### Locating a target band gap for Hf3SnO8 (Amm2) by scanning the strain along [001] under uniaxial stress

At which strain along [001] under uniaxial stress does Hf3SnO8 (Amm2) attain a band gap of 2.790 eV, within 0.004 eV? PBE calculations in VASP 6.6.1 address this. Runs are available at -1.5, -0.75, 0, +0.75 and +1.5 % and at no intermediate values.

The first run, at 0 %, gives 2.836 eV.
The value exceeds the target. Since a single run gives no direction, we try −0.75 % next, obtaining 2.857 eV.
The linear estimate from the last two runs is about +1.64 %. At +1.5 %, nearest to it, the result is 2.790 eV.
This lies within the tolerance of the target, so the search ends after three runs.

Below, the runs appear in the order in which they were made.

| strain (%) | band gap (eV) |
|---|---|
| 0 | 2.836 |
| −0.75 | 2.857 |
| 1.5 | 2.790 |